**NiSi (Pmmn): strain along [010] under uniaxial stress required for a specified minimum optical phonon frequency**

For NiSi (Pmmn), the strain along [010] under uniaxial stress is varied until the minimum optical phonon frequency reaches 180.6 cm⁻¹ within 0.4 cm⁻¹. All runs use r2SCAN in VASP 6.6.1. Only the settings -1.2, 0, +1.2 and +2.4 % are supported for runs.

Starting at -1.2 %, the run returns 185.7 cm⁻¹. With the first run at an end of the range and its value too high, only one direction is left to explore. The workflow continues with +1.2 %: 178.3 cm⁻¹. The last two runs define a straight line that meets the target at about +0.5 %. The nearest possible setting, 0 %, yields 180.8 cm⁻¹. This is within the tolerance of the target, and the search ends after three runs.

All runs from the steps above are collected in the following table in chronological order.

| strain (%) | min. optical phonon at Γ (cm⁻¹) |
|---|---|
| -1.2 | 185.7 |
| 1.2 | 178.3 |
| 0 | 180.8 |